## Finding a crystal with a given basal-plane thermal expansion coefficient at 300 K among crystals that contain yttrium

Among 14 crystals that contain yttrium, we looked for one with a basal-plane thermal expansion coefficient at 300 K of 13.62 ×10⁻⁶/K, allowing 0.20 ×10⁻⁶/K, and evaluated the candidates one by one with PBEsol in VASP. Earlier calculations give the shear modulus of each candidate, listed below.

```json
[
  {"candidate": "YSc2N3 (P-3m1)", "shear modulus (GPa)": 146.2},
  {"candidate": "NaYS2 (R-3m)", "shear modulus (GPa)": 31.8},
  {"candidate": "KYO2 (R-3m)", "shear modulus (GPa)": 54.0},
  {"candidate": "NaYSe2 (R-3m)", "shear modulus (GPa)": 26.6},
  {"candidate": "KYS2 (R-3m)", "shear modulus (GPa)": 30.0},
  {"candidate": "RbYS2 (R-3m)", "shear modulus (GPa)": 28.8},
  {"candidate": "YTlSe2 (R-3m)", "shear modulus (GPa)": 26.1},
  {"candidate": "Y2O3 (P-3m1)", "shear modulus (GPa)": 51.5},
  {"candidate": "CsYTe2 (R-3m)", "shear modulus (GPa)": 17.2},
  {"candidate": "RbYTe2 (R-3m)", "shear modulus (GPa)": 17.7},
  {"candidate": "YScIn2N4 (R-3m)", "shear modulus (GPa)": 96.7},
  {"candidate": "NaYO2 (R-3m)", "shear modulus (GPa)": 56.2},
  {"candidate": "YScGaN3 (P3m1)", "shear modulus (GPa)": 80.4},
  {"candidate": "YScInN3 (P3m1)", "shear modulus (GPa)": 106.5}
]
```

The choice is guided by earlier results for crystals that contain yttrium, in which a higher shear modulus mostly came with a smaller basal-plane thermal expansion coefficient at 300 K.

The first candidate is CsYTe2, whose basal-plane thermal expansion coefficient at 300 K comes out as 14.13 ×10⁻⁶/K. The result exceeds the target, so the next choice was NaYSe2, with its higher shear modulus of 26.6 GPa. It gives 13.62 ×10⁻⁶/K. This is within the tolerance, so the crystal sought has been found after two runs.